Adjustment of biaxial strain in the (0001) plane to obtain a prescribed volume per atom for Ga2InBi3 (P3m1)

It is to be determined at which biaxial strain in the (0001) plane the volume per atom of Ga2InBi3 (P3m1) reaches 33.1 Å³, within 0.1 Å³. This is answered by calculations with PBEsol in VASP. Runs are restricted to the settings -1.6, -0.8, 0, +0.8 and +1.6 %.

The search is started at 0 %, where 33.8 Å³ is found. The value obtained so far is too high. Since stretching a crystal usually gives it more volume, the next run is made with -1.6 %, which gives 33.1 Å³. The search therefore ends, the target of 33.1 Å³ having been reached within the tolerance after two runs.